This search addresses the biaxial strain in the (110) plane at which TiO2 (I4_1/amd) attains a volume per atom of 11.64 Å³ (tolerance 0.02 Å³), using UPET at the PET-MAD-S 1.6 level. No settings other than 0, +1.5, +3 and +4.5 % were available for the calculations.

At 0 %, a value of 11.34 Å³ is obtained. +3 % was tried next, because the value so far was too low and stretching a crystal usually gives it more volume. It gave 11.65 Å³.

The tolerance is therefore satisfied, and the search was completed after two runs. Interpolation between the runs places a value of exactly 11.64 Å³ at about +2.90 %.